**Tuning the mean nearest-neighbour distance of Hg2SeS (Cm) by biaxial strain in the (010) plane**

This page records a search for the biaxial strain in the (010) plane that brings the mean nearest-neighbour distance of Hg2SeS (Cm) to 2.5626 Å (tolerance 0.0010 Å), using Stillinger-Weber as implemented in LAMMPS 22 Jul 2025. Calculations are available only at 0, +0.8, +1.6 and +2.4 %.

The value obtained at +1.6 %, the starting point, is 2.5752 Å. The result up to this point is too high. Given that stretching a crystal usually moves its atoms apart, the setting 0 % is taken next, and it gives 2.5624 Å. The result is within the tolerance, so no further runs are needed. The search required two runs in total. Between the runs, interpolation gives about +0.025 % as the setting for precisely 2.5626 Å.